Picking one of the films that contain tungsten by its surface energy

Question: which of 12 films that contain tungsten reaches a surface energy of 1.597 J/m², within 0.100 J/m²? Candidates are taken one by one and calculated with PBEsol in the unnamed plane-wave code. Earlier calculations give the following values of mean nearest-neighbour distance for the candidates.

```
candidate      crystal structure   film  mean nearest-neighbour distance (Å)
WMo2(001)                   Cmcm  6.7 Å                                 2.65
W2B(101)                  I4/mcm  9.0 Å                                 2.31
Ir3W(10-11)             P6_3/mmc  6.4 Å                                 2.61
WMoN2(11-20)                P3m1  4.4 Å                                 1.95
W2C(010)                    Pbcn  9.1 Å                                 2.07
CrW2MoN4(010)                 Cm  5.7 Å                                 2.01
W4Mo(010)                   Fmmm  8.9 Å                                 2.66
W2SiC(11-20)               P-6m2  5.9 Å                                 2.17
VWO4(100)                   Cmmm  6.6 Å                                 1.85
RuWO4(100)               P-42_1m  9.5 Å                                 1.89
YWO4(010)                   Cmmm  3.4 Å                                 2.02
WMo8(100)                 I4/mmm  9.4 Å                                 2.63
```

In previous results for films that contain tungsten, the surface energy is mostly higher when the mean nearest-neighbour distance is larger. That trend guides which candidate to try.

First calculated: CrW2MoN4(010), giving 2.297 J/m². That is above the target, so the next candidate has a smaller mean nearest-neighbour distance: VWO4(100), at 1.85 Å. It gives 0.904 J/m². A linear estimate through the last two points gives a mean nearest-neighbour distance of about 1.93 Å. The remaining crystal closest to that is WMoN2(11-20), at 1.95 Å. It comes out at 1.620 J/m². The result is within the tolerance. This is the crystal we were searching for.